Aim: among 11 crystals of four elements, find one with a band gap of 1.55 eV, within 0.20 eV. Candidates are calculated one by one with HSE06+D3(BJ) in the unnamed code. The geometries used here were relaxed with PBEsol beforehand.

Known mean atomic mass of the candidates:

```
candidate   structure  mean atomic mass (u)
AlGa2SbP2        Imm2                  58.4
BaCaHf2O6       I-42m                  63.0
Li4CuAuSb2        R3m                  66.5
SrTaNO2        I4/mcm                  62.9
Sr2ZrSnO6       Fm-3m                  48.1
Sr2TiSnO6       Fm-3m                  43.8
Sr2MgB2O6        C2/m                  28.8
TiSiN2O            Cc                  24.0
Ga5SbAs2P2       Imm2                  68.2
Ba2ZrTiO6       Fm-3m                  51.0
MgCdH3F          Amm2                  26.5
```

Among crystals of four elements, those whose mean atomic mass is higher have mostly shown a smaller band gap in earlier results. The search uses this as a guide.

Sr2MgB2O6 comes first. Its band gap is 6.57 eV.

This is too high. The next candidate should have a higher mean atomic mass. Ga5SbAs2P2, at 68.2 u, gives 1.29 eV.

From the last two results, a straight line points to a mean atomic mass near 66.3 u. Li4CuAuSb2 is nearest among those left, with 66.5 u, and gives 0.55 eV.

Li4CuAuSb2 breaks the rule of thumb and moves away from the target. Since mean atomic mass is not all that counts, the search goes on. To go up, the next choice is AlGa2SbP2, whose mean atomic mass of 58.4 u is lower. It gives 1.46 eV.

This crystal is the one the search was looking for.